Among 13 crystals of space group P6_3/mmc, which one has a maximum zone-centre phonon frequency without LO shift of 186.6 cm⁻¹, to within 20.0 cm⁻¹? Candidates are calculated one after the other with PET-OMat-S in UPET.

Values of the volume per atom from earlier calculations are available for each candidate and are shown in the table below.

<table>
<tr><th>candidate</th><th>volume per atom (Å³)</th></tr>
<tr><td>La2Pb</td><td>33.2</td></tr>
<tr><td>Zn3Pt2</td><td>17.7</td></tr>
<tr><td>BaReO3</td><td>15.4</td></tr>
<tr><td>Ga2CS</td><td>13.5</td></tr>
<tr><td>Au</td><td>18.0</td></tr>
<tr><td>Sc2GaFe3</td><td>14.8</td></tr>
<tr><td>Ni2Pd</td><td>12.7</td></tr>
<tr><td>Nb2CrCo3</td><td>12.9</td></tr>
<tr><td>Zr2TaC</td><td>17.2</td></tr>
<tr><td>ZrNb2C</td><td>16.6</td></tr>
<tr><td>ScIn3C3</td><td>15.8</td></tr>
<tr><td>BaMnO3</td><td>14.4</td></tr>
<tr><td>AlMoN2</td><td>9.5</td></tr>
</table>

For crystals of space group P6_3/mmc, previous results indicate that the maximum zone-centre phonon frequency without LO shift is mostly lower where the volume per atom is larger. The next candidate is chosen on this basis.

1. The search begins with Ni2Pd. Its maximum zone-centre phonon frequency without LO shift is calculated to be 253.5 cm⁻¹.
2. This is too high, so a crystal with a larger volume per atom is chosen next: BaMnO3, with a volume per atom of 14.4 Å³. It gives 638.9 cm⁻¹.
3. For BaMnO3, the value departs from the target rather than approaching it. This indicates that other factors besides the volume per atom play a role. The search goes on. Since the result exceeds the target, the next candidate should have a larger volume per atom. La2Pb, at 33.2 Å³, is selected and yields 112.2 cm⁻¹.
4. As the result is too low, a candidate with a smaller volume per atom is taken next. For Au (18.0 Å³), the calculation gives 135.1 cm⁻¹.
5. The value lies below the target. The search therefore moves to ZrNb2C, whose volume per atom of 16.6 Å³ is smaller, and obtains 587.1 cm⁻¹.
6. The value lies above the target. The search therefore moves to Zn3Pt2, whose volume per atom of 17.7 Å³ is larger, and obtains 184.1 cm⁻¹.

With this result the search is complete after six runs. The crystal matches 186.6 cm⁻¹ within the tolerance.